At which share of Mg replaced by Ca does the volume per atom of MgC2 (P4_2/mnm) come to 15.0 Å³, within 0.2 Å³? This question is addressed by HSE06 calculations performed with VASP. Runs are available exclusively at 0, 37.5, 62.5, 87.5 and 100 %, and no intermediate settings were examined.

Starting at 100 %, we obtain 17.3 Å³.
With the extreme setting yielding an excessive value in the first run, the remaining candidates all lie on a single side. The subsequent calculation at 87.5 % returns 16.8 Å³.
A linear estimate from the two latest runs gives approximately 42 %. Running at the nearest available setting, 37.5 %, yields 14.5 Å³.
Since the target falls between the values obtained at 37.5 % and 87.5 %, an intermediate setting, 62.5 %, is chosen next. It gives 15.7 Å³.
The target of 15.0 Å³ lies between the results for the adjacent settings 37.5 % and 62.5 %, yet neither falls within the tolerance. The closer of the two is 37.5 %, at 14.5 Å³, and linear interpolation places the target at approximately 48 %.